The question here is at which biaxial strain in the (0001) plane the volume per atom of CoNi3 (R-3m) reaches 10.14 Å³, within 0.03 Å³. We answer it with PBEsol calculations in Quantum ESPRESSO 7.5. Calculations are possible at -1.5, 0, +1.5 and +3 %, and at no other settings.

Running at 0 % first, we obtain 10.38 Å³. Running -1.5 % next gives 10.16 Å³. This setting was chosen because the value was too high and stretching a crystal usually gives it more volume. This meets the target within the tolerance. The search took two runs in total.